To determine the biaxial strain in the (0001) plane that gives MgGeN2 (R-3m) a strain normal to the plane of -0.23 % (within 0.05 %), I performed calculations with PBEsol in the unnamed code. The available data are limited to the settings -2, -1, +1 and +2 %.

A first calculation at -2 % yields 0.50 %.

The value so far is too high. Since a crystal that is stretched in a plane usually gets thinner across it, I move to +1 %, which gives -0.25 %.

This meets the target of -0.23 % within the tolerance, which concludes the search.